The question was at which strain along [11-20] under uniaxial stress the uniaxial stress of MgH2O2 (P-3m1) reached 0.689 GPa, within 0.100 GPa. We answered it with PBE+rVV10L calculations in VASP. We could run the calculations at -1, -0.5, +0.5 and +1 % and at no other settings.

A first run at -0.5 % came out at -0.742 GPa. We had a value that was too low. The physics was clear: more stretching needs more tensile stress. So +0.5 % came next. Its result was 0.733 GPa.

This lay within the tolerance of the target, so we stopped. An interpolation between the runs placed exactly 0.689 GPa at about +0.470 %.